**Finding the biaxial strain in the (0001) plane that gives GaBP2 (P3m1) a chosen mean nearest-neighbour distance**

This section searches for the biaxial strain in the (0001) plane that gives GaBP2 (P3m1) a mean nearest-neighbour distance of 2.1085 Å, within 0.0010 Å, using PBEsol in SIESTA. Runs are limited to 0, +1.2, +2.4 and +3.6 %, and no other setting can be chosen.

The first run, at 0 %, gives 2.0882 Å. The next run uses +2.4 %. It was chosen because the value so far is too low and because stretching a crystal usually moves its atoms apart. The result is 2.1079 Å. That is close enough to 2.1085 Å to fall within the tolerance, and the search stops after two runs.